**Finding the biaxial strain in the (001) plane at which Sr2CaRuO6 (I4/m) reaches a set volume per atom**

Aim: find the biaxial strain in the (001) plane at which the volume per atom of Sr2CaRuO6 (I4/m) reaches 12.592 Å³, within 0.020 Å³. Calculations with LDA in the unnamed code answer this. The available settings are -2.4, -1.6, -0.8 and 0 %. No other setting can be run.

The first run, at 0 %, gives 12.855 Å³. Result so far: too high. From physics, stretching a crystal usually gives it more volume. The search therefore continues with -0.8 %, which gives 12.720 Å³. The last two runs define a straight line. It meets the target near -1.56 %. The closest setting is -1.6 %, which gives 12.587 Å³. This lies within the tolerance. The search is complete after three runs.